The target is a minimum direct gap of 2.08 eV for SnS2 (P6_3mc), within 0.01 eV. The setting to vary is number of layers. Each run uses r2SCAN+D3(BJ) in VASP 6.6.1. The settings at which a calculation may be performed are restricted to 1, 2, 3 and 4 layers.

The first result is 2.01 eV. It comes from the run at 3 layers.

Too low so far. One point cannot show the trend. The next run is at 2 layers, and it gives 2.08 eV. At 2 layers the value is 2.08 eV. That is within the tolerance. The search is done after two runs.